Picking one crystal from crystals that contain phosphorus by its bulk modulus

This search goes through 15 crystals that contain phosphorus, one at a time, until one shows a bulk modulus of 53.0 GPa within 7.0 GPa. Method: SevenNet-0 in SevenNet.

Formation energy of each candidate, from earlier calculations:

| candidate | structure | formation energy (eV/atom) |
|---|---|---|
| MoP | WC type | -0.64 |
| AlGaSbP | P3m1 | -0.30 |
| Ga3BP4 | P-43m | -0.31 |
| Ga5AsP4 | I-4m2 | -0.41 |
| Ga3InSb2P2 | R3m | -0.20 |
| In6AsP5 | R3 | -0.21 |
| AlGaInP3 | Imm2 | -0.42 |
| Al6SbAsP4 | Cm | -0.52 |
| AlGa3In6P10 | C2 | -0.30 |
| Al2PBr | Pmn2_1 | -0.42 |
| Ga7Sb2P5 | R3m | -0.30 |
| TaWMoP3 | P3m1 | -0.66 |
| AlGaIn3P5 | Imm2 | -0.33 |
| Ta2NbP3 | Amm2 | -0.91 |
| Hf2Ru2AsP | P-6 | -0.98 |

Among crystals that contain phosphorus, a higher formation energy has mostly gone with a lower bulk modulus in earlier results, so that guides which candidate to try. The first candidate is Ga5AsP4. Its bulk modulus comes out as 70.1 GPa. That is too high, so the next candidate should have a higher formation energy: AlGaIn3P5, with -0.33 eV/atom, which gives 64.6 GPa. Since the value is too high, AlGaSbP is tried next for its higher formation energy of -0.30 eV/atom. It gives 60.6 GPa. The value lies above the target. A higher formation energy is called for, and In6AsP5, at -0.21 eV/atom, gives 55.0 GPa. Found after four runs: this crystal is within the tolerance of the target value.